Volume per atom of SiO2 (rutile) tuned by biaxial strain in the (100) plane

The question was at which biaxial strain in the (100) plane the volume per atom of SiO2 (rutile) came to 7.64 Å³, within 0.01 Å³. This was answered by LDA calculations in GPAW 26.7.0. The runs were limited to -1.6, -0.8, 0, +0.8 and +1.6 %. No other settings were possible.

The first run, at -0.8 %, gave 7.70 Å³. Since the value was too high and stretching a crystal usually gives it more volume, the setting was moved to -1.6 %. That run gave 7.64 Å³. The search ended here, since the result was inside the tolerance. Total: two runs.